The aim is to find the pressure at which SnPb (I-4m2) has a density of 9.01 g/cm³, to within 0.04 g/cm³. Each trial setting is calculated with PBE using GPAW 26.7.0. Runs are available at 0, 1, 2 and 4 GPa and at no other settings.

At 0 GPa, the starting point, the calculation yields 8.83 g/cm³.

The value obtained so far is too low. Since pressure raises the density, the next run uses 1 GPa, which gives 9.03 g/cm³.

That is within the tolerance, and the search stops here, after two runs in total.

Interpolation between the runs puts the setting for 9.01 g/cm³ itself at about 0.90 GPa.